At what share of Sb replaced by As does the mean nearest-neighbour distance of Al5InSb6 (Pm) come to 2.67 Å, within 0.01 Å? This is settled by calculations with PBEsol in VASP. Calculations are available only at 0, 16.7, 66.7, 83.3 and 100 %.

A first calculation at 100 % gives 2.47 Å.
The first run, at the extreme end of the available settings, gives a value below the target, so only the settings on one side remain. The next is 83.3 %, which gives 2.49 Å.
The step moved toward the target without reaching it. Going further, to 66.7 %, gives 2.51 Å.
The direction was right but the step too small, so 16.7 % is tried next, giving 2.61 Å.
The last step went the right way but not far enough, so the next run is at 0 %. It gives 2.68 Å.
The result meets the target of 2.67 Å within the tolerance, so the search stops here.

The runs described above are listed below in the order in which they were made.

<table>
<tr><th>share replaced (%)</th><th>mean nearest-neighbour distance (Å)</th></tr>
<tr><td>100</td><td>2.47</td></tr>
<tr><td>83.3</td><td>2.49</td></tr>
<tr><td>66.7</td><td>2.51</td></tr>
<tr><td>16.7</td><td>2.61</td></tr>
<tr><td>0</td><td>2.68</td></tr>
</table>